## Screening films with (100) faces that contain indium by surface energy

There are 11 candidates, all films with (100) faces that contain indium. The goal is a surface energy of 0.374 J/m², with a tolerance of 0.020 J/m². Calculations use r2SCAN in VASP 6.6.1, one crystal at a time.

The table lists the mean nearest-neighbour distance for each candidate. The values come from earlier calculations.

\begin{tabular}{lrrr}
\hline
candidate & crystal structure & film & mean nearest-neighbour distance (Å) \\
\hline
GaInAs2(100) & Pmn2\_1 & 8.3 Å & 2.48 \\
In(100) & I4/mmm & 7.7 Å & 3.19 \\
AlInAsP(100) & Pmn2\_1 & 8.2 Å & 2.41 \\
AlInP2(100) & P-4m2 & 6.0 Å & 2.42 \\
YScInN3(100) & C2/m & 9.8 Å & 2.16 \\
In3AsP2(100) & I4/mmm & 7.8 Å & 2.65 \\
AlIn2SbAs2(100) & Imm2 & 8.5 Å & 2.58 \\
YSc2InN4(100) & I4/mmm & 4.6 Å & 2.19 \\
AlInAs2(100) & Pmn2\_1 & 4.2 Å & 2.45 \\
GaIn4As5(100) & I-4 & 9.5 Å & 2.61 \\
Ga2InSb3(100) & I-4m2 & 8.9 Å & 2.68 \\
\hline
\end{tabular}

The choice is guided by earlier results for films with (100) faces that contain indium. There, a larger mean nearest-neighbour distance usually means a lower surface energy. The opening candidate, In3AsP2(100), yields 0.593 J/m². The result exceeds the target. So the search moves to a larger mean nearest-neighbour distance, picking Ga2InSb3(100) (2.68 Å). The result is 0.492 J/m². Too high. In(100), with a larger mean nearest-neighbour distance of 3.19 Å, comes next. It yields 0.388 J/m². This is the crystal that was looked for. The search took three runs.